A minimum direct gap of 5.1 eV, within 0.2 eV, is sought among 9 crystals that contain silicon. For this purpose, the candidates are calculated individually with CP2K 2026.2 at the rev-vdW-DF2 level. For all candidates, the mean atomic mass is available beforehand. The values are listed below.

```
candidate  structure  mean atomic mass (u)
SiSnC2         P-3m1                 42.70
SiS2          C222_1                 30.74
ZrSiO4          Cmmm                 30.55
SnSiO4         F-43m                 35.13
SiGe4           C2/m                 63.72
SiO2              Cc                 20.03
SiSn        wurtzite                 73.40
SiGe2           Imma                 57.78
SiC           P6_3mc                 20.05
```

In earlier results for crystals that contain silicon, the mean atomic mass and the minimum direct gap mostly change in opposite directions. This relation, limited to crystals that contain silicon, served as a guide in the search.

The search is started with SiSn, which gives 0.2 eV. As the value falls short of the target, a candidate with a lower mean atomic mass is chosen, namely ZrSiO4 (30.55 u), which yields 1.4 eV. Since the value is too low, the search moves to a lower mean atomic mass. For SiO2 (Cc), with 20.03 u, 5.4 eV is obtained. Based on a straight line through the last two values, the target lies at a mean atomic mass of approximately 20.82 u. The closest candidate not yet calculated is SiC, at 20.05 u, and its result is 3.4 eV. The search for a crystal with 5.1 eV was ended after four runs. The results indicate that such a crystal should have a mean atomic mass between 20.03 u and 20.05 u, yet the untried candidates all lie outside this range. The closest result is that of SiO2 (Cc), 5.4 eV.